Which biaxial strain in the (0001) plane gives Si4PbC5 (R3m) the volume per atom we want?

At which biaxial strain in the (0001) plane does the volume per atom of Si4PbC5 (R3m) reach 12.5 Å³, to within 0.1 Å³? Calculations with PBE in VASP 6.6.1 can answer that. Runs are possible at -1.2, 0, +1.2 and +2.4 %, and at no other settings.

Starting at 0 %, the calculation gives 11.9 Å³. It is well established that stretching a crystal usually gives it more volume. Given that the current value is too low, +2.4 % is the natural next choice, and it yields 12.5 Å³. That is within the tolerance, so the search ends after two runs.